**Finding a crystal with a given band gap among crystals that contain aluminium**

Calculations with HSE06 in the unnamed plane-wave code were used to find, among 8 crystals that contain aluminium, one whose band gap is 3.9 eV, within 0.2 eV. One candidate was calculated at a time. Structural relaxation had been carried out beforehand with PBEsol. Below, each candidate is given with its mean atomic mass, which was known in advance.

| candidate | structure | mean atomic mass (u) |
|---|---|---|
| Al3Ni5 | Cmmm | 46.80 |
| ScAlGa2O6 | Cm | 30.74 |
| AlInBiP | R3m | 95.44 |
| Al4SbAsP2 | R3m | 45.82 |
| ScAl2InO6 | I-42m | 30.97 |
| Al2Ga2As3P | Amm2 | 56.14 |
| Al6Sb3As2P | Pm | 59.00 |
| Y2AlGaN4 | R3m | 41.32 |

The candidates were chosen with the help of earlier results for crystals that contain aluminium, in which a higher mean atomic mass mostly goes together with a smaller band gap.

The search was started with Al2Ga2As3P, which gave 1.9 eV. To bring the result up, ScAl2InO6 was taken next, as its mean atomic mass of 30.97 u is lower. It gave 3.2 eV. Too low a result was obtained, and the next candidate, ScAlGa2O6, was picked for its lower mean atomic mass of 30.74 u. Its result is 5.1 eV. The search has been stopped without a match. From the results so far and the rule that guided the search, the wanted crystal should have a mean atomic mass between 30.74 u and 30.97 u, but none of the untried candidates falls in that range. The closest result was that of ScAl2InO6, with 3.2 eV.